Target: a Young's modulus of 91.58 GPa (within 6.00 GPa) among 12 crystals of two elements. Candidates are calculated one at a time with PET-MAD-S 1.6 using UPET 0.3.1. The following values of mean nearest-neighbour distance come from earlier calculations on the candidates.

| candidate | structure | mean nearest-neighbour distance (Å) |
|---|---|---|
| TiAs | rock salt | 2.59 |
| Ag2Pt3 | C2/m | 2.76 |
| TaNb6 | I4/mmm | 2.87 |
| NbW4 | C2/m | 2.74 |
| Al2In | CdI2 type | 2.87 |
| BeSe | zinc blende | 2.24 |
| Al3Ir | Cu3Au type | 2.72 |
| LuSe | rock salt | 2.81 |
| MgTe | rock salt | 2.98 |
| YPb2 | P6/mmm | 3.23 |
| Si9Ge | Cm | 2.36 |
| GaSb | wurtzite | 2.66 |

In earlier results for crystals of two elements, those whose mean nearest-neighbour distance is larger mostly have a lower Young's modulus. The selection follows this rule, restricted to crystals of two elements.

Starting with TiAs, the calculated Young's modulus is 177.39 GPa. The result exceeds the target. Next is TaNb6, whose mean nearest-neighbour distance is larger at 2.87 Å, and it gives 34.84 GPa. By linear estimate from the last two results, the target lies near a mean nearest-neighbour distance of 2.76 Å. The closest remaining candidate, Ag2Pt3 at 2.76 Å, gives 111.11 GPa. A linear estimate through the last two points gives a mean nearest-neighbour distance of about 2.79 Å, so LuSe, at 2.81 Å, is next. It yields 87.82 GPa. The value lies within the tolerance, so this crystal is the answer to the search.